Among 10 crystals that contain antimony, one with a basal-plane phonon-limited resistivity at 300 K of 7 μΩ cm, within 1 μΩ cm, is wanted. The calculations are done with r2SCAN in the unnamed code, candidate by candidate. The table below collects the Drude plasma energy of the candidates, taken from earlier calculations.

| candidate | structure | Drude plasma energy (eV) |
|---|---|---|
| PdSb | NiAs type | 6.8 |
| InCu2Sb | P-6m2 | 6.9 |
| PtSb | NiAs type | 6.5 |
| MoSb | WC type | 4.3 |
| In2Cu2SnSb | P-4m2 | 6.6 |
| ScHfSb | P4/nmm | 3.4 |
| Al2SbP | R-3m | 6.4 |
| Sc3Sb2S | P-3m1 | 3.2 |
| NiSb | NiAs type | 6.4 |
| Mo2SbP | P-6m2 | 4.9 |

The choice of candidate is guided by earlier results for crystals that contain antimony, in which a higher Drude plasma energy mostly came with a lower basal-plane phonon-limited resistivity at 300 K. We begin with MoSb. Its basal-plane phonon-limited resistivity at 300 K comes out as 24 μΩ cm. Since the result is above the target, we look for a higher Drude plasma energy. PdSb, at 6.8 eV, gives 14 μΩ cm. Too high. The next choice is InCu2Sb, with a higher Drude plasma energy of 6.9 eV, and it yields 7 μΩ cm. With a result this close to 7 μΩ cm, this crystal is the answer, found after three runs.